The target is a Debye temperature of 175.26 K for Sr (fcc), to within 3.00 K. The setting varied is share of Sr replaced by Ca, and each run uses SevenNet-l3i5 in SevenNet. Calculations are available only at the following settings: 0, 37.5, 62.5, 75 and 100 %.

The search begins at 100 %, with a result of 203.92 K. Too high a value at the very first setting, which lies at one end of the range, leaves settings on one side only. Of these, 75 % is tried next and gives 173.36 K. Here the result is close enough to 175.26 K to fall within the tolerance, which ends the search.